For WSiGe (I4mm), a surface energy of 1.910 J/m² is wanted, with a tolerance of 0.009 J/m². The thickness of a film with (110) faces is changed from run to run, and the surface energy is calculated each time with PET-MAD-S 1.6 in UPET. Runs are restricted to a fixed set of settings, namely 4.6, 7, 9.3 and 11.6 Å.

The first run is made at 11.6 Å, and a value of 1.729 J/m² is obtained. A value that is too low was found at the first setting, which lies at the edge of the available range. All remaining candidates are on one side of it. 9.3 Å is therefore chosen, and the result is 1.755 J/m².

The target has not yet been reached, although the last step went the right way. A run further on, at 4.6 Å, gives 1.904 J/m². The result is close enough to the target, 1.910 J/m², and no further runs are needed. In total, three runs were made.